The question is which of 11 crystals that contain iodine has an elastic constant C11 of 34.5 GPa, within 2.0 GPa. The elastic constant C11 is calculated for one candidate at a time with PET-OMAD-S in UPET.

Each candidate has a volume per atom from earlier calculations. These values are collected in the table.

| candidate | volume per atom (Å³) |
|---|---|
| CsCaIBr2 (P4/mmm) | 38.82 |
| Ba2CuIO2 (R-3m) | 27.06 |
| Rb2SnI6 (Fm-3m) | 41.67 |
| Sr2BIN2 (R-3m) | 22.66 |
| Hg2AsI (R3m) | 33.19 |
| Cs2InAuI6 (P4/mmm) | 39.59 |
| Cd2PI (P3m1) | 30.94 |
| LiIO3 (P6_3) | 12.63 |
| AgI (zinc blende) | 33.76 |
| BaI2 (P-62m) | 40.16 |
| CsCuICl (P4/mmm) | 37.72 |

For crystals that contain iodine, the volume per atom and the elastic constant C11 tend to move in opposite directions. A larger volume per atom usually means a lower elastic constant C11. The search uses this pattern.

The calculation for LiIO3 comes first. Its elastic constant C11 is 91.4 GPa. The value is too high. The search moves to a larger volume per atom. For Hg2AsI, with 33.19 Å³, the result is 56.8 GPa. The target is lower. Hence Rb2SnI6 is tried, whose volume per atom is larger at 41.67 Å³. Its value is 16.5 GPa. If the last two results are joined by a straight line, the target corresponds to a volume per atom of roughly 37.88 Å³. Among those not yet calculated, CsCuICl (37.72 Å³) is nearest, and the result is 16.2 GPa. The calculation for CsCuICl did not bring the target closer. Clearly the volume per atom does not decide alone. The search continues. A result that is too low calls for a smaller volume per atom. The candidate AgI has 33.76 Å³. It yields 35.4 GPa. This is the crystal sought. The search stops after five runs.